### Finding the biaxial strain in the (0001) plane that gives GaP (R-3m) a target mean nearest-neighbour distance

At which biaxial strain in the (0001) plane does the mean nearest-neighbour distance of GaP (R-3m) come to 2.320 Å, within 0.002 Å? Calculations with PBEsol in Quantum ESPRESSO answer the question. A run is possible at 0, +1.2, +2.4 and +3.6 %, and at no setting in between or beyond.

We start at 0 % and obtain 2.286 Å. The current value is too low, and stretching a crystal usually moves its atoms apart. The search therefore continues with +1.2 %, where it finds 2.297 Å.

Drawing a straight line through the last two results, we expect the target at about +3.7 %. The run at +3.6 %, the nearest option, yields 2.321 Å. This value falls within the tolerance of the target, so the search ends here after three runs.